## A target electron affinity among films that contain zinc

We ask which of 14 films that contain zinc has an electron affinity of 4.24 eV, within 0.06 eV. We compute the electron affinity for one candidate at a time with LDA in Quantum ESPRESSO. Known values of the band gap, from earlier calculations, are listed for each candidate in the table.

```
candidate          crystal structure                     film  band gap (eV)
InGaZnO4(11-20)                  R3m                    6.6 Å            1.7
LiZnSb(11-20)                 P6_3mc                    6.5 Å            0.3
ZnCd2Te2S(010)                  Imm2                    8.6 Å            0.9
Zn2CdSe3(11-20)                 P3m1                    4.0 Å            2.1
BaZn2As2(010)                   Pnma                    8.4 Å            0.7
Li3Zn2SbO6(010)                 C2/m                    4.5 Å            2.3
MgZn2O3(100)                    C2/m                   13.4 Å            0.6
ZnHgTeSe(11-20)                  R3m                    4.2 Å            1.7
Mg3ZnO4(11-20)                  P3m1                    8.0 Å            2.3
Mg3ZnS4(110)                  P4/mmm                   12.7 Å            1.2
ZnCd2SeS2(010)                    Cm                    6.0 Å            1.7
Zn3Hg3Cl2F10(100)                  –  10 Å, Cl at the surface            0.4
ZnS(11-20)                       R3m                    7.5 Å            2.6
MgZn4S5(11-20)                   R3m                    3.8 Å            2.7
```

Among films that contain zinc, those with a larger band gap mostly have a smaller electron affinity, according to earlier results. The search uses this trend.

The first candidate is LiZnSb(11-20). Its electron affinity comes out as 4.35 eV. This exceeds the target. The next candidate has a larger band gap. We choose Zn3Hg3Cl2F10(100), with 0.4 eV, which yields 6.62 eV. Contrary to the trend, Zn3Hg3Cl2F10(100) takes us further from the target. This shows that the band gap does not decide everything. We continue. Since the value is above the target, we try MgZn4S5(11-20), with a larger band gap of 2.7 eV. This gives 3.51 eV. The result undershoots. A smaller band gap should help, so we take Zn2CdSe3(11-20) (2.1 eV). It returns 3.80 eV. We draw a straight line through the last two results. It places the target near a band gap of 1.2 eV. The nearest remaining candidate, Mg3ZnS4(110) at 1.2 eV, gives 4.24 eV. The search is complete after five runs, as this crystal meets the target within the tolerance.